## Finding the biaxial strain in the (0001) plane at which AgInTe2 (P3m1) reaches a chosen strain normal to the plane

We want to find the biaxial strain in the (0001) plane at which AgInTe2 (P3m1) has a strain normal to the plane of −1.2 %, within 0.1 %. The runs are done with PBEsol, using VASP 6.6.1. The calculations are limited to a fixed set of settings, namely -1.6, -0.8, +0.8 and +1.6 %, and no values in between are available.

The first calculation is done at +0.8 %. It gives −0.6 %.

The value so far is too high. Since a crystal that is stretched in a plane usually gets thinner across it, the next setting should lie on the side this indicates, and so we take +1.6 %, which gives −1.2 %.

The result is close enough to the target of −1.2 %, and no further runs are needed.